One candidate at a time, PBE+D3(BJ) calculations in VASP 6.6.1 give the maximum zone-centre phonon frequency without LO shift of 9 crystals that contain magnesium, with the aim of reaching 329.1 cm⁻¹ within 10.0 cm⁻¹.

The table below collects the mean nearest-neighbour distance of the candidates, as found in earlier calculations.

| candidate | mean nearest-neighbour distance (Å) |
|---|---|
| SrMg (CsCl type) | 3.57 |
| Mg2AsCl (R3m) | 2.52 |
| MgI2 (P6_3mc) | 2.91 |
| Mg2Ge (antifluorite) | 2.74 |
| MgO (P4/nmm) | 1.99 |
| MgIn2Se4 (spinel) | 2.63 |
| MgHgI4 (P2_1/m) | 2.77 |
| MgI2 (R-3m) | 2.91 |
| MgSnO2 (I4mm) | 2.06 |

Since earlier results for crystals that contain magnesium show that those with a larger mean nearest-neighbour distance mostly have a lower maximum zone-centre phonon frequency without LO shift, the mean nearest-neighbour distance of each candidate offered a guide to where its maximum zone-centre phonon frequency without LO shift would lie.

MgHgI4 is calculated first. Its maximum zone-centre phonon frequency without LO shift is 296.2 cm⁻¹. The result is too low. Turning to a smaller mean nearest-neighbour distance, the next candidate is MgIn2Se4 (2.63 Å), which gives 265.4 cm⁻¹. Contrary to the rule of thumb, MgIn2Se4 lies further from the target, which shows that the mean nearest-neighbour distance alone does not decide the result. The search goes on. With the value too low, a candidate with a smaller mean nearest-neighbour distance follows. MgSnO2, whose mean nearest-neighbour distance is 2.06 Å, gives 570.1 cm⁻¹. According to a straight line through the last two results, a mean nearest-neighbour distance of about 2.51 Å should meet the target. The closest of the remaining crystals is Mg2AsCl, with 2.52 Å, which gives 331.2 cm⁻¹. The crystal therefore meets the condition, and no further candidates need to be checked.